## Choosing the biaxial strain in the (0001) plane that gives HfSnSe2S2 (P3m1) a target mean nearest-neighbour distance

Here is a search problem. For HfSnSe2S2 (P3m1), at which biaxial strain in the (0001) plane does the mean nearest-neighbour distance come to 2.6533 Å within 0.0010 Å? The runs use rev-vdW-DF2 in VASP. Keep in mind that results can be obtained for -1, 0, +1 and +2 % only, so those are the settings we can check.

The first run, at 0 %, gives 2.6352 Å. The value so far is too low. Since stretching a crystal usually moves its atoms apart, the next setting should be +1 %. It gives 2.6444 Å.

Drawing a straight line through the last two points, we expect the target near +2.0 %. We run the closest setting, +2 %, and get 2.6536 Å. This meets the target of 2.6533 Å within the tolerance, which took three runs in all.

All of the runs so far are collected in the following table, listed in the order they were made.

| strain (%) | mean nearest-neighbour distance (Å) |
|---|---|
| 0 | 2.6352 |
| 1 | 2.6444 |
| 2 | 2.6536 |